Finding the biaxial strain in the (001) plane that gives Ni (fcc) the wanted strain normal to the plane

This section looks for the biaxial strain in the (001) plane that brings the strain normal to the plane of Ni (fcc) to −0.88 % within 0.20 %. Each run is a SevenNet-0 calculation in SevenNet. Calculations are limited to this set: -1.5, -0.75, +0.75 and +1.5 %.

Starting at −1.5 %, we obtain 1.91 %. A value that is too high has to be corrected, and because a crystal that is stretched in a plane usually gets thinner across it, the correction means going to +0.75 %. That run gives −0.99 %. This is within the tolerance of the target, so the search stops here. Between the runs, an interpolation puts exactly −0.88 % at roughly +0.665 %.